# WN (wurtzite): finding the biaxial strain in the (0001) plane that gives a chosen density

For WN (wurtzite) I wanted the biaxial strain in the (0001) plane at which the density reaches 13.45 g/cm³, within 0.04 g/cm³. I searched for it with PBEsol calculations in Quantum ESPRESSO 7.5. Runs can be done at 0, +1.5, +3 and +4.5 % and at no other setting.

My first run was at +1.5 %. It gave 13.93 g/cm³. At this point the result was too high. It is known that stretching a crystal usually lowers its density, and that told me which side to search on. The next setting was +3 %, with a result of 13.68 g/cm³. A straight line through the last two runs reaches the target at about +4.4 %. The nearest setting available is +4.5 %, and it gave 13.47 g/cm³. Since this lies within the tolerance, no further runs were needed. The search took three runs in total.